**Finding the wanted mean nearest-neighbour distance among crystals that contain caesium**

We search 11 crystals that contain caesium for a mean nearest-neighbour distance of 3.1835 Å, with a tolerance of 0.0400 Å. Candidates are calculated one by one using PET-OMat-S in UPET. Below, the candidates are listed with their known mean atomic mass.

\begin{tabular}{lr}
\hline
candidate & mean atomic mass (u) \\
\hline
CsMn2P2 (I4/mmm) & 60.95 \\
CsBi2 (cubic Laves) & 183.62 \\
CsRbSnI6 (F-43m) & 122.05 \\
Cs2SnI4Br2 (I4/mmm) & 116.88 \\
CsSrBr3 (P1) & 92.05 \\
CsLuScAsC (P4\_2mc) & 87.95 \\
CsLiCdF4 (P4/mmm) & 46.89 \\
Cs3Rb2KBr3Cl3 (Cmm2) & 79.57 \\
CsRbCdSnI6 (P2/m) & 121.09 \\
CsRbInAgCl6 (F-43m) & 65.38 \\
Cs2CdPbBr2Cl4 (P4/mmm) & 88.70 \\
\hline
\end{tabular}

For crystals that contain caesium, earlier results link a higher mean atomic mass to a larger mean nearest-neighbour distance in most cases. The choice of candidates follows this rule. The search begins with CsBi2, which gives 3.6770 Å. This is too high, so the next candidate has a lower mean atomic mass: CsRbSnI6, with 122.05 u. It gives 3.2036 Å. The result matches the target of 3.1835 Å, so this is the crystal sought. The search ends after two runs.